Among 11 crystals that contain iron, one is sought whose transverse speed of sound equals 2.2 km/s within 0.1 km/s. The candidates are calculated one after the other with PET-OMat-S in UPET 0.3.1.

The mean atomic mass is known for every candidate and is given in the following table.

| candidate | structure | mean atomic mass (u) |
|---|---|---|
| CrAlFe2 | Heusler | 48 |
| Mn2FeCo3P3 | Amm2 | 48 |
| MnFeCo6 | Fm-3m | 58 |
| Fe3NiSbAs7 | Pm | 73 |
| Fe4NiCu2Pt | Amm2 | 76 |
| Fe5Co4Pd | P4/m | 62 |
| Fe2NiPt | I4/mmm | 91 |
| InFePd6 | P4/mmm | 101 |
| Ta3Fe | Fm-3m | 150 |
| MnFeNi5Pt | Pmm2 | 75 |
| FeNi2 | P-6m2 | 58 |

Among crystals that contain iron, the transverse speed of sound has in earlier results mostly fallen as the mean atomic mass rises, and the search is guided accordingly.

The search begins with Fe3NiSbAs7. Its transverse speed of sound is calculated to be 3.2 km/s. The result lies above the target. The next choice is therefore InFePd6, whose mean atomic mass of 101 u is higher. Its result is 2.2 km/s. This crystal therefore satisfies the condition, and the search ends after two runs.